**Screening crystals that contain gallium for a target band gap**

This search looks among 11 crystals that contain gallium for one with a band gap of 2.1 eV, within 0.1 eV. Candidates are calculated one by one with SCAN in VASP 6.6.1. Before these calculations, the structures had been relaxed with PBEsol. All candidates have a known mean atomic mass. The table gives these values.

| candidate | mean atomic mass (u) |
|---|---|
| Ga3InSb4 (R3m) | 101 |
| Al2GaIn3P6 (P3m1) | 54 |
| GaInSbP (Pm) | 84 |
| GaAl3N4 (R-3m) | 26 |
| AlGa3PN3 (P3m1) | 39 |
| ScGaN2 (Cm) | 36 |
| MgGa6Co6 (P6/mmm) | 61 |
| AlGaAsP (Pm) | 51 |
| ScGa2InN4 (P1) | 44 |
| AlGaAsN (Pmm2) | 46 |
| AlGa3AsP3 (R3m) | 50 |

Earlier results for crystals that contain gallium show a trend. Those with a higher mean atomic mass mostly have a smaller band gap. We use this to guide the choice.

For AlGa3AsP3, the first candidate, the calculated band gap is 1.6 eV. This is under the target. Next is AlGa3PN3, with a lower mean atomic mass of 39 u. The result is 0.0 eV. This goes against the rule of thumb. AlGa3PN3 moved the result away from the target, so other factors besides the mean atomic mass matter. The search continues. Since the value is too low, we move to a lower mean atomic mass. The candidate is GaAl3N4 (26 u), which gives 3.7 eV. By a linear estimate, the target needs a mean atomic mass of about 32 u. Among the remaining crystals, ScGaN2 is closest at 36 u. Its result is 2.2 eV. The result is close enough to the target of 2.1 eV. This crystal is the answer, found after four runs.